The gap between filled and empty levels of indium-doped crystals that contain phosphorus and the choice of a crystal

Here the search runs over 11 indium-doped crystals that contain phosphorus. The aim is a gap between filled and empty levels of 1.359 eV, within 0.060 eV, and each candidate is calculated separately with PBE in VASP 6.6.1. The following table gives, for each candidate, the distance to the site's neighbours obtained in earlier calculations.

| candidate | crystal structure | defect | mean distance to neighbours (Å) |
|---|---|---|---|
| Zn2HgSn3P6 | P-4m2 | In-doped, cell of 24 atoms | 2.57 |
| Mg2CdAsP | P3m1 | In-doped, cell of 30 atoms | 2.69 |
| Al2GaP3 | Cm | In-doped, cell of 24 atoms | 2.53 |
| Ga2BP3 | Pm | In-doped, cell of 24 atoms | 2.45 |
| GaP | zinc blende | In-doped, cell of 32 atoms | 2.53 |
| AlGa3AsP3 | Amm2 | In-doped, cell of 32 atoms | 2.56 |
| GaAlP2 | P3m1 | In-doped, cell of 36 atoms | 2.53 |
| Ga4As3P | P3m1 | In-doped, cell of 32 atoms | 2.58 |
| Al3GaAs3P | R3m | In-doped, cell of 32 atoms | 2.58 |
| LiHgP | R3m | In-doped, +3% biaxial strain in the (111) plane, cell of 24 atoms | 2.67 |
| Al4AsP3 | R3m | In-doped, cell of 32 atoms | 2.54 |

In earlier results for indium-doped crystals that contain phosphorus, the crystals whose distance to the site's neighbours is larger mostly have a gap between filled and empty levels that is smaller. This trend guides the choice. The first candidate is In-doped LiHgP, whose gap between filled and empty levels comes out as 0.000 eV. To bring the value up, we move to a smaller distance to the site's neighbours and take In-doped Al2GaP3, at 2.53 Å. The calculation gives 1.601 eV. A straight line through the last two results puts the target at a distance to the site's neighbours of about 2.55 Å. Of the remaining candidates, In-doped Al4AsP3 comes nearest, at 2.54 Å, and it gives 1.397 eV. With this, the crystal that matches the target of 1.359 eV has been found.